The mean nearest-neighbour distance across crystals that contain strontium and the choice of a candidate

The task is to identify, among 14 crystals that contain strontium, a crystal whose mean nearest-neighbour distance equals 2.147 Å within 0.050 Å. Calculations are performed with LDA in Quantum ESPRESSO for one candidate at a time. The following table lists the mean atomic mass of each candidate, which is already known.

```
candidate,structure,mean atomic mass (u)
SrSnTe2,P4/mmm,115
Sr3HfTi2O9,P-3m1,45
SrCaHf2O6,Imm2,58
Sr2HfPbO6,Fm-3m,66
Sr2MgWO6,I4/m,48
Sr3CaO8,R-3,36
Ba3SrO4,Pm-3m,70
SrCaSn2O6,Imm2,46
SrAu2Si2,I4/mmm,108
SrLa,P4/mmm,113
Sr2TiPtO6,I4/m,51
SrCd2As2,P-3m1,92
SrLi2GeS4,I-42m,38
Sr2RuH6,Fm-3m,31
```

The choice of candidate follows a trend seen in earlier results for crystals that contain strontium: where the mean atomic mass is higher, the mean nearest-neighbour distance is mostly larger as well.

We begin with Sr3HfTi2O9, and the calculation gives 2.096 Å. To raise the value toward the target, a crystal with a higher mean atomic mass is chosen next: Sr2MgWO6, at 48 u, which gives 2.050 Å. The result for Sr2MgWO6 moved away from the target, contrary to the rule of thumb, so the mean atomic mass is evidently not the only factor. The search continues nonetheless. Since the result lies below the target, we turn to a crystal with a higher mean atomic mass, namely Sr2TiPtO6 at 51 u. It gives 2.054 Å. Because the last result is too low, we move to Sr2HfPbO6, whose mean atomic mass of 66 u is higher. The calculation yields 2.206 Å. From the last two results on a straight line, the target lies at about 60 u in mean atomic mass. The run on SrCaHf2O6 (58 u) gives 2.115 Å. With this value inside the tolerance, the crystal sought has been found, and the search ends after five runs.